The strain along [100] under uniaxial stress is sought at which Al3Ga3Sb2As3P (Cm) has a transverse strain of -0.729 %, with a tolerance of 0.070 %. Calculations with PBEsol in VASP decide the question. Calculations are available only at the following settings: -3, -1.5, +1.5 and +3 %.

Starting at -3 %, the result is 0.780 %. The setting +1.5 % is chosen next, since the value so far is too high and a crystal that is stretched in one direction usually shrinks across it. The calculation at +1.5 % gives -0.360 %. The linear estimate based on the last two runs is +3.0 %. At +3 %, the nearest setting available, the result is -0.704 %. The deviation from -0.729 % is within the tolerance. The search is complete after three runs.